# Share of Ge replaced by Si as a route to a target density in LiFe3Co3Ge4 (R3m)

At which share of Ge replaced by Si does the density of LiFe3Co3Ge4 (R3m) reach 6.06 g/cm³, within 0.08 g/cm³? Calculations with PBE in VASP 6.6.1 answer this. Runs could be performed at 0, 25, 50, 75 and 100 % and at no other settings.

A first calculation at 25 % gives 7.30 g/cm³.

With the result too high and no direction yet known, a second run is made at 75 %, giving 6.47 g/cm³.

A straight line through the last two runs reaches the target at about 100 %. The nearest available setting is 100 %, which gives 6.03 g/cm³.

The result falls within the tolerance, which concluded the search.